Using Quantum ESPRESSO with PBEsol, we search for the pressure giving GaInSbP (P3m1) a mean nearest-neighbour distance of 2.4786 Å, within 0.0030 Å. Any run has to use one of 0, 1.5, 3 and 6 GPa.

At 1.5 GPa, the first result is 2.4616 Å.

So far the result is too low. Given that pressure usually brings the atoms closer together, 0 GPa is the natural next step, and it gives 2.4801 Å. Since this falls within the tolerance, no further run is needed.